At which share of Pb replaced by Si does the lattice parameter a of ZnPbCl6 (single layer) reach 6.11 Å, within 0.02 Å? LDA calculations in SIESTA are used to find out. Runs are available only at 0, 33.3, 66.7 and 100 %.

The first run, at 66.7 %, gives 6.01 Å. Below target. A second point at 100 % is needed to see the direction and gives 5.89 Å. A straight line through the last two runs reaches the target at about 39 %. The nearest available setting, 33.3 %, gives 6.12 Å. The search is complete after three runs, since this value is within the tolerance.